The aim here is to find the strain along [010] under uniaxial stress at which Nb2O5 (C2/c) has a volume per atom of 12.09 Å³, to within 0.01 Å³, using PBEsol in the unnamed plane-wave code. The calculations are limited to a fixed set of settings, namely -1.6, -0.8, 0, +0.8 and +1.6 %.

A first calculation at 0 % yields 12.00 Å³.

So far the value is too low. Since stretching a crystal usually gives it more volume, the next run moves to the side that this points to, with +0.8 %, and gives 12.05 Å³.

From a linear estimate based on the last two runs, the target lies at about +1.44 %. Running at +1.6 %, the nearest available setting, yields 12.09 Å³.

With the result inside the tolerance around the target of 12.09 Å³, the search is complete.